To identify which of 10 crystals that contain lanthanum has a maximum zone-centre phonon frequency without LO shift of 780 cm⁻¹ within 5 cm⁻¹, we compute the maximum zone-centre phonon frequency without LO shift of individual candidates sequentially with r2SCAN+D3(BJ) in the unnamed code.

Earlier calculations provide the volume per atom for every candidate, as summarised in the following table.

```
candidate  structure  volume per atom (Å³)
LaScO3         P-6m2                18.508
Ba2LaNbO6       C2/m                16.042
Ba2LaSbO6      Fm-3m                16.134
LaLuO3         P-6m2                19.845
La2MgGeO6        R-3                11.605
La2MgHfO6        R-3                12.936
La2ReO5         P4/n                14.544
La2MgSiO6        R-3                10.937
La2MgTiO6        R-3                12.010
LaYAl2O6         R32                10.444
```

As earlier results for crystals that contain lanthanum show, candidates whose volume per atom is larger usually have a maximum zone-centre phonon frequency without LO shift that is lower. The search is steered by this trend.

Calculation of the maximum zone-centre phonon frequency without LO shift of Ba2LaNbO6, the first candidate, gives 771 cm⁻¹.

This result is too low, so a crystal with a smaller volume per atom is chosen next: La2ReO5, with a volume per atom of 14.544 Å³. It gives 764 cm⁻¹.

Contrary to the rule of thumb, La2ReO5 moved the result away from the target. Evidently the volume per atom does not account for everything, and the search goes on. With the result too low, La2MgHfO6 is selected for its smaller volume per atom (12.936 Å³). Its calculated value is 727 cm⁻¹.

For La2MgHfO6, the value departed from the target against expectation, so the volume per atom alone does not determine the outcome. The search proceeds nonetheless. With the result too low, LaYAl2O6 is selected for its smaller volume per atom (10.444 Å³). Its calculated value is 778 cm⁻¹.

This identifies the crystal sought, and no further candidates need to be examined.